At which biaxial strain in the (010) plane does the density of AlGa3O6 (Cm) reach 5.483 g/cm³, give or take 0.008 g/cm³? Calculations with PBEsol in VASP 6.6.1 can answer that. Runs are possible at -1.5, -1, -0.5 and 0 %, and at no other settings.

A first calculation at 0 % yields 5.390 g/cm³. With the current value too low, we can use a simple physical fact. Stretching a crystal usually lowers its density. Following this, the search moves to -1 % and obtains 5.468 g/cm³.

That step went the right way but not far enough, so the next run is at -1.5 %, further on. It gives 5.506 g/cm³. No setting hits the target. The target of 5.483 g/cm³ lies between the results for -1.5 % and -1 %, two neighbouring settings, yet neither comes within the tolerance. The closest is -1 %, at 5.468 g/cm³. A straight line between the two results would reach the target at about -1.20 %.